The aim is to find, among 13 crystals of three elements, a crystal whose minimum optical phonon frequency is 37.1 cm⁻¹, to within 3.0 cm⁻¹. Candidates are calculated one after the other using SevenNet-0 in SevenNet. For each candidate, the bulk modulus is known from earlier calculations:

```
candidate  structure  bulk modulus (GPa)
Al8Cu3Ir          C2                94.9
Sc4CdPb        P-6m2                61.6
Co3Ag5Ru2      P-6m2               132.9
ZrHf3N4        P-6m2               266.5
NiPdB         Pmn2_1               201.7
Ni6Si2Ge       P-62m               183.4
TiMoB3          Cmcm               273.1
Be4CdS5        I-4m2                80.0
Co6WMo         P-6m2               269.2
GaBP2           P3m1               105.2
Al7As6P          R3m                72.3
Si3Ge8Sn3         Cm                49.5
InAg2Au         P3m1                72.1
```

In earlier results for crystals of three elements, the ones with a higher bulk modulus mostly had a higher minimum optical phonon frequency as well. This serves as a guide for the search.

The search starts with Si3Ge8Sn3, which gives 27.3 cm⁻¹. To bring the value up, a crystal with a higher bulk modulus is needed. Al7As6P, with a bulk modulus of 72.3 GPa, gives 40.9 cm⁻¹. A linear estimate based on the last two results gives a bulk modulus of about 65.9 GPa. Since Sc4CdPb is nearest among those left, at 61.6 GPa, it is calculated next and gives 26.4 cm⁻¹. Since the result is below the target, a crystal with a higher bulk modulus comes next. InAg2Au, at 72.1 GPa, gives 37.9 cm⁻¹. This crystal is within the tolerance, and the search is complete.